In this example we search for a value of the biaxial strain in the (110) plane. At that value, the in-plane stress of Sc5In2N7 (I4/mmm) should be 3.03 GPa, give or take 0.70 GPa. We use MACE-MPA-0 in MACE 0.3.16 for every run. Keep in mind that only a few settings are available. They are -2, -1, +1 and +2 %.

We begin at −1 %. The first run gives −3.93 GPa.

The current value is too low. Here the physics helps, since more stretching needs more tensile stress. The next setting is therefore +1 %. It gives 3.42 GPa. With 3.42 GPa at +1 %, we are within the tolerance. So +1 % is our result. The search needed two runs.